Finding the pressure that gives Mg2SiGeN4 (I-4) its wanted mean nearest-neighbour distance

This search asks at which pressure Mg2SiGeN4 (I-4) reaches a mean nearest-neighbour distance of 1.840 Å, within 0.001 Å. UPET with PET-OMAD-S supplies the values. Only the settings 0, 2.5, 5 and 10 GPa are available for a run, and the search stays within them.

We start at 0 GPa and obtain 1.856 Å. At this point the value is too high. The next run uses 5 GPa, because pressure usually brings the atoms closer together, and it gives 1.840 Å. The result falls within the tolerance, which completes the search.